Using PBEsol in VASP 6.6.1, I searched for the pressure at which HfTiN2 (P4/mmm) has a mean nearest-neighbour distance of 2.1706 Å, with a tolerance of 0.0010 Å. Because the available runs cover just 0, 2.5, 5, 7.5 and 10 GPa, the question can only be answered to the resolution of these settings.

Starting at 0 GPa gives a value of 2.1828 Å.

It is known that pressure usually brings the atoms closer together. As the result up to this point was too high, this pointed towards 5 GPa, which gave 2.1708 Å.

As this falls within the tolerance, no further runs were needed.